This section describes a search for the strain along [010] under uniaxial stress that brings the volume per atom of Al8SbAs7 (Pm) to 23.796 Å³, with a tolerance of 0.030 Å³. All runs use PBEsol in VASP 6.6.1. The available settings are limited to -2.4, -1.2, 0, +1.2 and +2.4 %, and no runs are possible at other values.

A first calculation at +2.4 % yields 23.911 Å³. The value obtained so far is too high. Since stretching a crystal usually gives it more volume, the next run is made with 0 %, which gives 23.645 Å³. From a linear estimate based on the last two results, the target is expected near +1.4 %. The closest setting that can be used is +1.2 %, where 23.783 Å³ is obtained. The search is complete after three runs: the setting +1.2 % gives 23.783 Å³, which meets the target of 23.796 Å³.